Finding the pressure that gives InSb3Se2O4 (Amm2) the wanted lattice parameter c

For InSb3Se2O4 (Amm2), we want the pressure at which its lattice parameter c equals 11.6273 Å within 0.0400 Å. Runs with PBEsol in VASP 6.6.1 settle this. Calculations were possible only at 0, 4, 8 and 16 GPa.

The first run, at 0 GPa, gives 12.0679 Å. The value so far is too high. Since pressure usually shortens the lattice parameters, the next setting should lie on the side that corrects this, so we try 8 GPa, which gives 11.4985 Å. Between 0 GPa and 8 GPa the result crosses the target. At 4 GPa, in that range, we get 11.7220 Å. The results for 4 GPa and 8 GPa, two neighbouring settings, bracket the target of 11.6273 Å, but each lies outside the tolerance. The nearest is the one for 4 GPa, which gives 11.7220 Å. A straight line between the two results crosses the target at about 5.7 GPa.